Sn3Te2Se (P-3m1): setting the volume per atom through the choice of pressure

I searched for the pressure that gives Sn3Te2Se (P-3m1) a volume per atom of 29.225 Å³, accepting a deviation of 0.200 Å³. All runs used r2SCAN with VASP. The available settings are limited to 0, 2, 4 and 8 GPa, so the answer has to be taken from among these.

At 0 GPa, the calculation gives 30.402 Å³.

At this point the result is too high. It is known that pressure lowers the volume per atom, so the search moves to 4 GPa. This gives 28.289 Å³.

Linearly, the target would be reached at about 2.2 GPa. The nearest setting available is 2 GPa, and it yields 29.247 Å³.

With the result inside the tolerance, the search stops at this point.